Goal: find the biaxial strain in the (10-10) plane at which the minimum direct gap of Al2GaIn3N6 (P3m1) equals 0.263 eV to within 0.007 eV. Method: optB88-vdW calculations in CP2K. Before these calculations, the structures had been relaxed with r2SCAN, which is a different method. The available settings are 0, +0.5, +1 and +1.5 %. Values between them cannot be run.

Run 1 is at 0 % and gives 0.317 eV.

The result of the first run, made at the edge of the range of settings, was above the target. This leaves settings on one side only. Of these, +0.5 % is run next, with the result 0.263 eV. The result meets the target of 0.263 eV within the tolerance. The search stops here.